# Dependence of the Young's modulus of Al2O3 (R-3c) on share of Al replaced by Ga

For Al2O3 (R-3c), the share of Al replaced by Ga yielding a Young's modulus of 269 GPa to within 7 GPa is sought. PET-OMAD-S calculations with UPET 0.3.1 are used for this purpose. No settings other than 0, 25, 50, 75 and 100 % were available for the calculations.

At 25 %, a value of 335 GPa is obtained.

A value above the target is obtained, so a second point is required to establish the trend. At 50 %, 311 GPa results.

Linear estimation based on the last two runs gives a setting of about 94 %. The run at 100 %, the closest available, results in 242 GPa.

A straight line through the last two runs reaches the target at about 80 %. The nearest available setting, 75 %, gives 271 GPa.

The search is concluded at 75 %, where 271 GPa meets the target. Four runs were performed in total.

All runs described above are listed in the table below in the order in which they were performed.

\begin{tabular}{lr}
\hline
share replaced (\%) & Young's modulus (GPa) \\
\hline
25 & 335 \\
50 & 311 \\
100 & 242 \\
75 & 271 \\
\hline
\end{tabular}